The question is which pressure brings the lattice parameter b of SrCaPI (Pmm2) to 4.41 Å, within 0.02 Å. Calculations with PBEsol in the unnamed plane-wave code answer it. Runs are available only at 0, 1.5, 3 and 4.5 GPa.

At 0 GPa the result is 4.77 Å. The result so far is too high, and pressure usually shortens the lattice parameters. This points to 3 GPa, which gives 4.53 Å. By a linear estimate the target lies at about 4.5 GPa. The next run is at the nearest available setting, 4.5 GPa: 4.41 Å. The run at 4.5 GPa meets the target of 4.41 Å with 4.41 Å, after three runs.